The question for this part of the work was which of 9 crystals of 5 elements reaches an effective hole mass of 0.624 mₑ, within 0.100 mₑ. We answered it with PBE calculations in Quantum ESPRESSO 7.5, one candidate after another.

For each of the candidates, the band gap is available from previous calculations, as shown below.

```
candidate       structure  band gap (eV)
RbLaZrHfO6           Amm2           3.24
Al2GaInSiO8            Cm           2.22
MgTiAlInN4           P3m1           0.43
NaLiTaNbS6             R3           0.94
Zn3Cd3Te2Se2S2         Pm           0.49
Li8H6BrClO6            Pm           4.63
Sc2AlIn2BN6            Cm           1.32
Na2AlInSi4O12          C2           4.23
YSc2Ga2InN6            C2           1.71
```

Since earlier work on crystals of 5 elements found that a larger band gap usually accompanies a larger effective hole mass, the candidates were chosen with this in mind.

The first candidate was Li8H6BrClO6, whose effective hole mass came out as 3.434 mₑ. This is too high, so we turned next to a crystal with a smaller band gap, namely NaLiTaNbS6, whose band gap is 0.94 eV. It gave 1.088 mₑ. Since the value lay above the target, the next candidate was MgTiAlInN4, which has a smaller band gap of 0.43 eV, and its calculation returned 0.571 mₑ. With this result the sought crystal had been found, and no further candidates were examined.